Calculations in the unnamed code with HISS give the effective electron mass of one candidate at a time. The search covers 11 crystals that contain indium. The target is 0.51 mₑ, within 0.02 mₑ. From earlier calculations, we already have the minimum direct gap for each candidate:

<table>
<tr><th>candidate</th><th>structure</th><th>minimum direct gap (eV)</th></tr>
<tr><td>Al2GaIn2N5</td><td>R3m</td><td>2.7</td></tr>
<tr><td>MgGaInSe4</td><td>R3m</td><td>0.8</td></tr>
<tr><td>ZnInCuSe3</td><td>Cm</td><td>1.5</td></tr>
<tr><td>Al2GaIn2P5</td><td>R3m</td><td>2.4</td></tr>
<tr><td>Al2GaIn2As5</td><td>R3m</td><td>1.4</td></tr>
<tr><td>Sc2Ga2InN5</td><td>C2/m</td><td>4.0</td></tr>
<tr><td>Al2GaIn2Sb5</td><td>R3m</td><td>0.9</td></tr>
<tr><td>Y2Sc2InN5</td><td>C2/m</td><td>2.6</td></tr>
<tr><td>InCuO2</td><td>R-3m</td><td>3.7</td></tr>
<tr><td>Sc2Al2InN5</td><td>C2/m</td><td>3.9</td></tr>
<tr><td>In6SbAs4P</td><td>P3m1</td><td>0.4</td></tr>
</table>

For crystals that contain indium, earlier results help. When the minimum direct gap is larger, the effective electron mass is mostly larger as well. The choice follows this trend.

First up: Al2GaIn2N5, with an effective electron mass of 0.24 mₑ. That is too low. So a crystal with a larger minimum direct gap comes next: Sc2Ga2InN5, whose minimum direct gap is 4.0 eV. It gives 0.55 mₑ. Linear estimate: minimum direct gap near 3.8 eV. Of the remaining crystals, InCuO2 is closest (3.7 eV). The calculation gives 0.48 mₑ. A straight line through the last two results puts the target at a minimum direct gap of about 3.8 eV. Of those left, Sc2Al2InN5 comes nearest, at 3.9 eV. It gives 0.52 mₑ. Close enough. This is the crystal with a result near 0.51 mₑ, and no more candidates are needed.